### Screening crystals of space group P-62m for a target quasiparticle mass enhancement

This entry records a search among 11 crystals of space group P-62m for one with a quasiparticle mass enhancement of 1.01, within 0.01. Candidates are calculated one after another with PBEsol+DMFT, using w2dynamics. Structural relaxation was carried out separately, with r2SCAN, before these values were calculated. The DMFT results are for the paramagnetic state at 600 K.

For reference, the table below lists the maximum instantaneous d-shell moment of every candidate from previous calculations.

| candidate | max. instantaneous moment of a d shell (μB) |
|---|---|
| TiTaGe | 1.62 |
| Sc3Al3Ga2Ru | 1.42 |
| ScTi5 | 1.69 |
| Zr6Ga2Ni | 1.07 |
| Mo2Si | 1.76 |
| ScRhGe | 1.20 |
| ZrTiGe | 1.64 |
| HfTiSi | 1.63 |
| ZrTiSi | 1.63 |
| Ta5NbN6 | 1.57 |
| HfMoSi | 1.76 |

In earlier results for crystals of space group P-62m, those with a larger maximum instantaneous d-shell moment have mostly had a larger quasiparticle mass enhancement. This trend, which holds for crystals of space group P-62m, is used to guide the choice.

HfTiSi is tried first and gives 1.10. The value is above the target. The next candidate has a smaller maximum instantaneous d-shell moment: ScRhGe, at 1.20 μB, which gives 1.05. Since this lies above the target, the next candidate is Zr6Ga2Ni, with a smaller maximum instantaneous d-shell moment of 1.07 μB. It gives 1.01. This is the crystal being sought, so the search ends here.